The question was at which biaxial strain in the (100) plane the in-plane stress of ScAlGa2O6 (Cm) reached 2.5 GPa, within 0.3 GPa. It was answered with MACE-MPA-0 calculations in MACE 0.3.16. Runs were available for -1.5, -0.75, +0.75 and +1.5 %, and only for these.

The search began at +0.75 %, which gave 1.6 GPa. It is known that more stretching needs more tensile stress. With the value too low, +1.5 % was chosen next and gave 2.6 GPa.

This lay close enough to 2.5 GPa, and the search was ended after two runs. Exactly 2.5 GPa corresponded to about +1.425 %, by interpolation between the runs.